In this part we want to find which of 12 crystals of space group Pmn2_1 has a Young's modulus of 289.23 GPa, within 10.00 GPa. The Young's modulus is calculated for one candidate at a time with PET-OMAD-S in UPET 0.3.1. From earlier calculations we already know the volume per atom for every candidate. These values are shown here:

| candidate | volume per atom (Å³) |
|---|---|
| In2AsP | 26.77 |
| ScTaB2 | 11.80 |
| GaAgHg2S4 | 23.06 |
| Ti2AlPt2As | 15.41 |
| AgIrSi2 | 15.09 |
| HfMoN | 13.20 |
| Ga2AsP | 21.34 |
| In2SbAs | 31.27 |
| Mg2ZnCdHg2Te6 | 32.95 |
| Ge3C | 16.79 |
| Al2AsP | 21.62 |
| WMoC | 12.24 |

For crystals of space group Pmn2_1, a larger volume per atom usually goes along with a lower Young's modulus, based on earlier results. This helped us choose the next candidate.

For In2SbAs, our first candidate, we get a Young's modulus of 55.17 GPa. Since this is too low, the next candidate should have a smaller volume per atom. We chose Ge3C (16.79 Å³) and got 147.34 GPa. That falls short of the target. Moving to a smaller volume per atom, we tried WMoC at 12.24 Å³, which gives 354.50 GPa. The linear estimate from the last two results is a volume per atom of about 13.67 Å³. We chose HfMoN, the nearest of those left at 13.20 Å³, and got 289.92 GPa. So this is the crystal we were looking for.